To find a band gap of 0.372 eV within 0.060 eV among 10 crystals of 5 elements, candidates are calculated one at a time with vdW-DF-C09 in SIESTA. The structures had been relaxed with PBE before these calculations.

Known values of mean atomic mass for the candidates are given below.

| candidate | structure | mean atomic mass (u) |
|---|---|---|
| NaLaTi4Pb2O12 | P-42m | 48.0 |
| Ba2NaLaTi4O12 | P4/mmm | 41.0 |
| NaSc3HgSb2As2 | Cmm2 | 83.5 |
| Al5GaSb2As3P | Pm | 58.7 |
| NaSc3HgSbAs3 | R3m | 78.3 |
| Al5GaSb4AsP | Pm | 66.5 |
| Ba4Zr2SnPbO12 | I4/mmm | 62.5 |
| NaSc3HgSb3As | R3m | 88.7 |
| Al5GaSb3As2P | Pm | 62.6 |
| Sr4ZrHfTi2O12 | I4/mmm | 45.4 |

Earlier results for crystals of 5 elements show that those with a higher mean atomic mass mostly have a smaller band gap, which guides the choice.

We start with Ba4Zr2SnPbO12, whose band gap comes out as 0.673 eV. Being too high, the result calls for a higher mean atomic mass. Al5GaSb4AsP, with 66.5 u, gives 0.467 eV. Since the result is too high, we turn to a higher mean atomic mass and take NaSc3HgSbAs3 (78.3 u). It gives 0.332 eV. This crystal matches the target of 0.372 eV within tolerance and is the one sought, found after three runs.